The density of states near the Fermi level of CoSiGe (P4/nmm) is to be brought to 0.568 states/eV per atom, within 0.009 states/eV per atom, by choosing the share of Si replaced by Al. Each run is an r2SCAN calculation in GPAW. We may carry out runs at 0, 25, 50, 75 and 100 % and at no intermediate or additional settings.

The first run, at 50 %, gives 0.551 states/eV per atom. This is too low, and one run does not show which way to go, so a second run is made at 0 %. It gives 0.390 states/eV per atom. That was the wrong way. Going to the other side, at 75 %, gives 0.596 states/eV per atom. Neither 50 % nor 75 % gives a result within the tolerance, although the target of 0.568 states/eV per atom lies between them and no setting exists in between. The closest result is that of 50 %, namely 0.551 states/eV per atom. A straight line through the two results meets the target at about 59 %.